## Search over thickness of a film with (100) faces for the surface energy of NiPtSiGe (Pmn2_1)

At which thickness of a film with (100) faces does the surface energy of NiPtSiGe (Pmn2_1) reach 1.62 J/m², within 0.01 J/m²? Calculations with PBEsol in Quantum ESPRESSO 7.5 answer this. The data set covers 3.5, 5.2, 7 and 8.7 Å and no other settings.

First run: at 3.5 Å, 1.37 J/m². At the end setting of the first run, the value was too low. So the search can only move one way. 5.2 Å comes next, with a result of 1.62 J/m². The target is met within the tolerance. The search ends after two runs.